Search among crystals that contain indium for a specified band gap

This entry records the search for a crystal, among 10 crystals that contain indium, with a band gap of 1.99 eV, within 0.08 eV. The band gap is calculated with HSE06 in the unnamed code, one candidate at a time. The calculations start from structures that had already been relaxed at the r2SCAN level.

The following table lists the candidates together with their mean atomic mass, which is already known.

\begin{tabular}{lrr}
\hline
candidate & structure & mean atomic mass (u) \\
\hline
In2Cu2Au & P3m1 & 111 \\
LaIn2 & Imma & 123 \\
InPt3 & Cu3Au type & 175 \\
Ga3InSbAs3 & Cm & 84 \\
GaIn2Cu3O6 & C2/m & 49 \\
In3SbAsP & P3m1 & 95 \\
AlGa2In2Sb5 & I-4m2 & 100 \\
BaIn2 & Imma & 122 \\
AlGa3InN5 & R3m & 42 \\
AlGa3InP5 & R3m & 51 \\
\hline
\end{tabular}

Among crystals that contain indium, earlier results indicate that a higher mean atomic mass mostly goes with a smaller band gap. The choice of candidates follows this trend.

The first candidate is GaIn2Cu3O6, whose band gap comes out as 1.83 eV.

This lies below the target. With its lower mean atomic mass of 42 u, AlGa3InN5 is calculated next and gives 1.94 eV.

The deviation from the target is within the tolerance, which identifies this crystal as the one sought.